A crystal with the target basal-plane Drude plasma energy among crystals that contain palladium

I want to find which of 14 crystals that contain palladium has a basal-plane Drude plasma energy of 4.9 eV, within 0.1 eV. I calculate the basal-plane Drude plasma energy one candidate at a time with r2SCAN in the unnamed plane-wave code. Below is the Fermi velocity of each candidate, taken from earlier calculations.

<table>
<tr><th>candidate</th><th>structure</th><th>mean Fermi velocity (×10⁵ m/s)</th></tr>
<tr><td>PdPtSn2</td><td>P-3m1</td><td>9.24</td></tr>
<tr><td>CuPdSn2</td><td>P-3m1</td><td>10.67</td></tr>
<tr><td>NiAuPdSn</td><td>P3m1</td><td>5.12</td></tr>
<tr><td>MgPd3</td><td>I4/mmm</td><td>3.12</td></tr>
<tr><td>Pd3Sn</td><td>I4/mmm</td><td>8.50</td></tr>
<tr><td>InCuPd2</td><td>I4/mmm</td><td>10.69</td></tr>
<tr><td>PdRu</td><td>P4/nmm</td><td>4.76</td></tr>
<tr><td>PdPt3</td><td>I4/mmm</td><td>3.23</td></tr>
<tr><td>InCuPd2</td><td>P3m1</td><td>6.18</td></tr>
<tr><td>InPd3</td><td>I4/mmm</td><td>7.24</td></tr>
<tr><td>AuPd3</td><td>I4/mmm</td><td>2.43</td></tr>
<tr><td>AgPdSn2</td><td>P-3m1</td><td>10.18</td></tr>
<tr><td>CuPdSnSb</td><td>P3m1</td><td>9.45</td></tr>
<tr><td>InAu2Pd</td><td>P4/mmm</td><td>7.50</td></tr>
</table>

Earlier results for crystals that contain palladium show that those with a higher Fermi velocity mostly have a higher basal-plane Drude plasma energy. I use this to guide the choice.

Starting with PdRu, I obtain a basal-plane Drude plasma energy of 8.1 eV. That is too high, so I take a crystal with a lower Fermi velocity: MgPd3, with 3.12 ×10⁵ m/s. It gives 3.8 eV. Going by a straight line through the last two results, the target lies near a Fermi velocity of 3.54 ×10⁵ m/s. The closest remaining candidate is PdPt3, at 3.23 ×10⁵ m/s, which gives 7.1 eV. This entry ends the search. Judging by the computed values and the rule I followed, the target crystal would need a Fermi velocity from 3.12 ×10⁵ m/s to 3.23 ×10⁵ m/s. I could not find an untried candidate within those bounds. Of all results, MgPd3's 3.8 eV was the closest.